**Searching among crystals of space group I4/mmm that contain palladium for a particular formation energy**

The task: find among 10 crystals of space group I4/mmm that contain palladium one whose formation energy is −0.3524 eV/atom, within 0.0200 eV/atom. I worked through the candidates one at a time with PET-MAD-S 1.6 in UPET. Before choosing, it helps to look at the volume per atom of the candidates, which earlier calculations have already supplied. The table below gathers them.

```
candidate    volume per atom (Å³)
V3Pd2                      13.913
BaPd2As2                   21.264
Na2PdI2Br4                 31.447
SrPd2As2                   19.869
Ta3Pd2                     16.729
CaPd2As2                   18.936
In3Au8Pd4Bi                18.042
TaPd8                      15.134
TaPd3                      15.177
InAu8Pd4Bi3                19.022
```

Among crystals of space group I4/mmm that contain palladium, earlier results suggest that a larger volume per atom mostly goes with a lower formation energy. That gave me a way to choose. I began with V3Pd2 and got −0.2242 eV/atom. The value is too high, so the next candidate has a larger volume per atom: TaPd8, at 15.134 Å³, giving −0.3442 eV/atom. That value is what I was looking for, so the search ends with this crystal.